# Searching among crystals of space group Pm for a crystal with a chosen band gap

Among 10 crystals of space group Pm, one with a band gap of 0.816 eV within 0.030 eV is sought. The calculations use LDA in CP2K 2026.2, one candidate at a time.

Listed here is formation energy for the candidates, as found in earlier calculations.

```
candidate,formation energy (eV/atom)
CuAg5Sn2,0.0261
Al4Te2SeS,-0.5865
InNi3Cu3Bi,0.0864
Zn2Hg2Te3Se,-0.2968
Si6GeC,0.2146
NiAg2Sn,0.0706
YAlGa2P4,-0.5215
In4Te2SeS,-0.4259
Si6GeSn,0.0759
Ga4Te2SeS,-0.4739
```

Guiding the choice is a rule from earlier results for crystals of space group Pm: as formation energy rises, band gap mostly falls.

A first calculation on Al4Te2SeS yields 0.881 eV.

Since the result is above the target, YAlGa2P4 is chosen next for its higher formation energy of −0.5215 eV/atom. Its result is 0.812 eV.

The search is complete after two runs, since this crystal meets the target.